At what biaxial strain in the (100) plane does the band gap of Sr2ZrSnO6 (I4/m) come to 6.14 eV, within 0.01 eV? This is settled by calculations with GPAW using HSE06@PBE. The crystal structures used here had previously been relaxed with PBEsol. Because runs can be performed only at -2.4, -1.6, -0.8 and 0 %, the discussion that follows is confined to these settings.

The opening run is made at 0 % and returns 6.04 eV. A value that is too low at the very end of the range leaves only the settings on one side to be tried, and the search accordingly moved to −0.8 %, where the result was 6.14 eV. The result is therefore close enough to the target, and the search concluded after two runs.